A search among crystals of space group Amm2 for a chosen mean nearest-neighbour distance

I searched 11 crystals of space group Amm2 for a mean nearest-neighbour distance of 2.16 Å, allowing 0.04 Å. The calculations were made with PBEsol in VASP 6.6.1, one candidate after another. The known values of mean atomic mass for the candidates are these:

```
candidate      mean atomic mass (u)
Mn2Fe2Ni3Pt                      74
NaTa2AgO6                        59
Ba3Ca3Hg4                       133
Ni3Pd2RuSi3                      64
NaLiTa2O6                        49
W3Mo3B2P2                        92
Cs2CdSnBr5Cl                     93
NbSi3Ge2C2                       43
LaZrCoAu                        122
Zn4TeSe2S                        72
Ta2NbTl3B2O12                    64
```

Earlier results for crystals of space group Amm2 show that those with a higher mean atomic mass mostly have a larger mean nearest-neighbour distance. I used this to guide the choice of candidates. I began with Mn2Fe2Ni3Pt, whose mean nearest-neighbour distance came out as 2.50 Å. That is too high, so I took a crystal with a lower mean atomic mass next: NaLiTa2O6, with a mean atomic mass of 49 u. It gave 1.98 Å. From a linear estimate through the last two results, a mean atomic mass of about 58 u would be needed. The nearest candidate left was NaTa2AgO6, at 59 u, giving 2.13 Å. The search can stop here, as this crystal matches the target value, 2.16 Å.